# Searching crystals of space group I-42m that contain tellurium for a wanted minimum direct gap

The goal is a minimum direct gap of 2.60 eV, within 0.07 eV. There are 10 crystals of space group I-42m that contain tellurium to choose from, and each is calculated with HSE06 in the unnamed code only when needed.

From earlier calculations, the volume per atom is already known for each candidate:

```
candidate	volume per atom (Å³)
Ca2GaAgTe4	37.58
ZnCu2GeTe4	27.51
AlGaIn2Te4	30.85
Zn2AlAgTe4	29.90
CdCu2SiTe4	28.27
Cu2HgGeTe4	28.79
Li2CdSiTe4	30.44
NaZn2AlTe4	31.51
MgCu2GeTe4	28.66
Ca2AlAgTe4	37.48
```

For crystals of space group I-42m that contain tellurium, the volume per atom and the minimum direct gap mostly rise together in earlier results, with a larger volume per atom going with a larger minimum direct gap. The choice below follows this.

The search begins with NaZn2AlTe4, whose minimum direct gap is 2.10 eV. Since the result is too low, we pick a crystal with a larger volume per atom, namely Ca2AlAgTe4 (37.48 Å³), and get 2.65 eV. The search among the candidates therefore ends with this crystal, whose result lies within the tolerance.